Sought: the strain along [001] under uniaxial stress at which the minimum optical phonon frequency of SnO2 (rutile) reaches 100.4 cm⁻¹, within 0.5 cm⁻¹. This is answered by calculations with PBEsol in VASP. Runs can be performed at the following settings only: -2, -1, 0, +1 and +2 %.

The search begins at 0 %, which gives 102.9 cm⁻¹. This is too high. With one run, the direction is not yet known, so a second run is made at +1 %, giving 105.6 cm⁻¹. A straight line through the two latest results meets the target at about -0.9 %. The setting -1 % is taken as nearest and gives 100.2 cm⁻¹. This is close enough to the target. The search was completed in three runs.